## Crystals that contain gallium: search by band gap

The goal is a band gap of 0.72 eV, within 0.06 eV, among 11 crystals that contain gallium. We calculate candidates one by one with PBE+D3 in GPAW. The crystal structures used here are relaxed beforehand with PBE. The table lists the mean atomic mass of each candidate, which is already known.

```json
[
  {"candidate": "Al3GaSb4 (P-43m)", "mean atomic mass (u)": 80},
  {"candidate": "Al2Ga3Sb2As2P (Cm)", "mean atomic mass (u)": 69},
  {"candidate": "Al3Ga2InSb6 (C2)", "mean atomic mass (u)": 89},
  {"candidate": "AlGaTlP3 (Imm2)", "mean atomic mass (u)": 66},
  {"candidate": "Lu2AlGaO6 (R3)", "mean atomic mass (u)": 54},
  {"candidate": "AlGaInP3 (Imm2)", "mean atomic mass (u)": 51},
  {"candidate": "GaInAs2 (P-4m2)", "mean atomic mass (u)": 84},
  {"candidate": "AlGa3In2As3P3 (P1)", "mean atomic mass (u)": 65},
  {"candidate": "GaInAsN (P3m1)", "mean atomic mass (u)": 68},
  {"candidate": "AlGa6Sb7 (Cm)", "mean atomic mass (u)": 93},
  {"candidate": "GaInSbAs3 (P3m1)", "mean atomic mass (u)": 89}
]
```

We choose candidates using a trend from earlier results for crystals that contain gallium: where the mean atomic mass is higher, the band gap is mostly smaller.

For AlGaInP3, the first candidate, we get 1.38 eV. We need a lower result, so we take AlGa3In2As3P3, with a higher mean atomic mass of 65 u. The calculation gives 0.74 eV. So this crystal is the one we look for, found after two runs.